The mean nearest-neighbour distance of AlGa2P3 (I-4m2) is to be brought to 2.400 Å, within 0.001 Å, by choosing the biaxial strain in the (001) plane. Each run is a SevenNet-l3i5 calculation in SevenNet 0.13.0. The available settings are 0, +1, +2 and +3 %. Runs cannot be performed anywhere else.

A first calculation at 0 % yields 2.377 Å.

At present the value is too low. It is known that stretching a crystal usually moves its atoms apart, so the search moves to +1 %. This gives 2.384 Å.

A straight line through the last two runs reaches the target at about +3.3 %. The nearest available setting is +3 %, which gives 2.400 Å.

The result agrees with the target of 2.400 Å within the tolerance, so no further runs are needed.